### Which of the crystals of four elements meets a target density

One at a time, 9 crystals of four elements are calculated with AM05 in SIESTA 5.4.2 until one reaches a density of 12.8 g/cm³, within 0.1 g/cm³.

The mean atomic mass is already known for every candidate:

\begin{tabular}{lrr}
\hline
candidate & structure & mean atomic mass (u) \\
\hline
ZnSiBiP & R3m & 83.35 \\
KLaTi2O6 & I-42m & 36.97 \\
Mg4ZnSnO6 & P-3m1 & 31.44 \\
BaSr2Sn3O9 & P4/mmm & 54.18 \\
Cd2AuPtPb2 & F222 & 171.88 \\
SiGeSn2O8 & P-4m2 & 38.84 \\
Ba2NbFeO6 & P4/mmm & 51.94 \\
Ga3InAs3P & Pm & 72.47 \\
K2NaScF6 & Fm-3m & 26.01 \\
\hline
\end{tabular}

Within crystals of four elements, earlier results indicate that the density is mostly higher where the mean atomic mass is higher. This guides which candidate comes next.

The first candidate is KLaTi2O6, with a density of 5.2 g/cm³.

This is too low, so the next candidate has a higher mean atomic mass: Cd2AuPtPb2, at 171.88 u. It gives 12.8 g/cm³.

This is the crystal the search was looking for.